Crystals that contain arsenic: selection by maximum zone-centre phonon frequency without LO shift

Among 12 crystals that contain arsenic, a crystal is sought whose maximum zone-centre phonon frequency without LO shift equals 860.83 cm⁻¹, within 20.00 cm⁻¹. Each candidate is calculated in turn with r2SCAN in the unnamed code.

Known values of the mean atomic mass for all candidates appear in the table below.

```
candidate    structure  mean atomic mass (u)
Rb3As5O9          P31m                    46
GaAlAs2           P3m1                    62
Ga5InAs6          P3m1                    76
NbAsO4             P-1                    39
AlIn5Sb3As3       P3m1                    99
Ga6AsN5           P31m                    47
Ga4As3P           Amm2                    67
Ga2InAs3          Imm2                    80
Hg2GeSnAs4         I-4                   112
Sc3AgAs2Se2      P-4m2                    69
ZrHfAsC         P4/mmm                    89
Al2Ga2InAs5       Imm2                    68
```

For crystals that contain arsenic, earlier results indicate that the maximum zone-centre phonon frequency without LO shift is mostly lower where the mean atomic mass is higher. This trend guides the choice.

1. For the first candidate, Ga6AsN5, the maximum zone-centre phonon frequency without LO shift comes out as 655.74 cm⁻¹.
2. Because the last result is too low, NbAsO4 is chosen next for its lower mean atomic mass, 39 u. It yields 927.71 cm⁻¹.
3. A straight line through the last two results places the target at a mean atomic mass of about 41 u. Of the remaining candidates, Rb3As5O9 comes closest (46 u), and it gives 853.10 cm⁻¹.

The result matches the target of 860.83 cm⁻¹ within the tolerance, so this is the crystal that was looked for.